Using MS2 in GPAW, we looked for the thickness of a film with (110) faces at which the band gap of GaAs (zinc blende) equals 1.7 eV to within 0.1 eV. Before these calculations, all structures were relaxed with PBE. The calculations can only be carried out at 4.1, 8.2, 12.2 and 16.3 Å, so the answer has to come from among these settings.

The first run, at 8.2 Å, gives 1.2 eV. This is too low, and a single run does not tell us which way to go, so a second run is made at 16.3 Å. It gives 1.0 eV. Since the last step took us further from the target, the next run is at 4.1 Å, on the opposite side, and gives 1.7 eV. This lies within the tolerance of the target, so the search ends here, after three runs.